At which biaxial strain in the (001) plane does the volume per atom of CaF2 (fluorite) reach 14.267 Å³, give or take 0.040 Å³? Calculations with PBE in Quantum ESPRESSO can answer that. The choice is limited to the settings that can actually be calculated, namely -1, 0, +1 and +2 %.

The search opens at +1 %, with a result of 14.137 Å³.

With the current value too low, we can use a simple physical fact. Stretching a crystal usually gives it more volume. Following this, the search moves to +2 % and obtains 14.351 Å³.

No setting hits the target. The target of 14.267 Å³ lies between the results for +1 % and +2 %, two neighbouring settings, yet neither comes within the tolerance. The closest is +2 %, at 14.351 Å³. A straight line between the two results would reach the target at about +1.6 %.